Task: among 13 crystals that contain iridium, find one with a mean nearest-neighbour distance of 1.9565 Å (tolerance 0.0300 Å). Method: r2SCAN, in VASP, one candidate per run.

Each candidate, with its mean atomic mass, which is already known:

| candidate | structure | mean atomic mass (u) |
|---|---|---|
| Nb2PtIrW2Mo2 | P1 | 141.6 |
| Pt3IrSi2Ge2 | Pm | 122.4 |
| CoIrRuSi6 | Imm2 | 57.9 |
| Pt7IrSi8 | Pm | 111.4 |
| IrSi | P2_13 | 110.2 |
| HfVIr6 | Fm-3m | 172.8 |
| Ir2Sb | antifluorite | 168.7 |
| IrW2MoO8 | Cmm2 | 65.3 |
| Ir3Ge7 | Im-3m | 108.5 |
| NiIr2 | CdI2 type | 147.7 |
| Ir3RuO8 | C2/m | 67.1 |
| NiIr3Si8 | Pm-3m | 71.7 |
| Pt2Ir2Si3Ge | Pm | 116.4 |

Trend for crystals that contain iridium from earlier results: higher mean atomic mass, mostly larger mean nearest-neighbour distance. The candidates are chosen accordingly.

Run 1, Pt2Ir2Si3Ge: 2.4116 Å.

Too high, so a crystal with a lower mean atomic mass is next: IrW2MoO8, with mean atomic mass 65.3 u. It gives 1.9671 Å.

IrW2MoO8 meets the target with 1.9671 Å, after two runs.